Which pressure gives the wanted mean nearest-neighbour distance for YNiSb (half-Heusler)

I want the pressure at which the mean nearest-neighbour distance of YNiSb (half-Heusler) reaches 2.6948 Å, within 0.0010 Å. I calculate it with PBEsol in GPAW. Only 0, 1, 2 and 3 GPa can be computed, so I stay with those.

Starting point 3 GPa. Result: 2.6871 Å. Current result: too low. Because pressure usually brings the atoms closer together, the next setting is 1 GPa. It gives 2.7033 Å. From a straight line through the last two runs: about 2.0 GPa. Next run at 2 GPa, the closest I can use. Result: 2.6950 Å. This result is within the tolerance, so no further runs are needed.